# Finding the right effective electron mass among crystals of space group Pmm2

We looked among 10 crystals of space group Pmm2 for one whose effective electron mass came to 0.9 mₑ, within 0.1 mₑ, calculating one candidate after another with PBEsol in SIESTA 5.4.2. The atomic positions and cells came from an earlier relaxation with r2SCAN.

For each candidate, the minimum direct gap was known from previous calculations. These values are collected in the following table.

```
candidate  minimum direct gap (eV)
CaZr2PbO6                    3.212
ZrSiGe2O6                    2.231
CaSn2PbO6                    1.920
ZrHfGe2O6                    1.843
Cd8Te7Se                     0.548
ZrTiGe2O6                    2.060
NbPb2BiO6                    1.651
ZrHfPb2O6                    2.379
Zn8Te7Se                     1.132
K2NbSbO6                     1.399
```

The choice of candidates drew on a pattern seen earlier in crystals of space group Pmm2: where the minimum direct gap was larger, the effective electron mass was mostly larger as well.

The calculation for ZrTiGe2O6, the first candidate, gave 0.5 mₑ.

Since the value was below the target, CaZr2PbO6 was tried next, with a larger minimum direct gap of 3.212 eV. The result was 0.9 mₑ.

This was the crystal in question, since its value lay within the tolerance of the target.